Target: a formation energy of -2.31 eV/atom ± 0.06 eV/atom for Sn3PbO8 (Cmmm), by adjusting the share of Sn replaced by Zr. Calculations: SevenNet-0+D3(BJ), SevenNet. Runs are restricted to 0, 33.3, 66.7 and 100 %, and no other settings can be requested.

The first run, at 0 %, gives -1.56 eV/atom. 33.3 % is tried next and gives -1.95 eV/atom. It was the only direction left, because the first run used an extreme setting and its value was too high. From a linear estimate the target lies at about 64 %. Running at the nearest setting, 66.7 %, yields -2.34 eV/atom. This matches the target of -2.31 eV/atom within tolerance. The search stops after three runs.